## Finding the number of layers that gives MgH2O2 (P-3m1) a target band gap

We look for the number of layers at which MgH2O2 (P-3m1) has a band gap of 3.417 eV, within 0.005 eV, and run PBE+D3(BJ) calculations in GPAW 26.7.0 to find it. A run is possible at 1, 2, 3 and 5 layers, and at no setting in between or beyond.

The search begins at 5 layers, which gives 3.433 eV. A value that is too high at the outermost setting leaves only one direction open. The search therefore tries 2 layers next and obtains 3.415 eV. The target, 3.417 eV, is reached within the tolerance, and the search stops.